The task is to locate the biaxial strain in the (11-20) plane for which the mean nearest-neighbour distance of ZrWC (P3m1) equals 2.1676 Å, with a tolerance of 0.0020 Å. All runs use r2SCAN in VASP 6.6.1. Calculations are available only at -2.25, -1.5, -0.75 and 0 %, so the question can be answered only for these settings.

At 0 %, the initial calculation yields 2.1957 Å. It is known that stretching a crystal usually moves its atoms apart. With the current value too high, the search therefore continues at −1.5 %, where the result is 2.1690 Å. That value is acceptable, and the search is complete.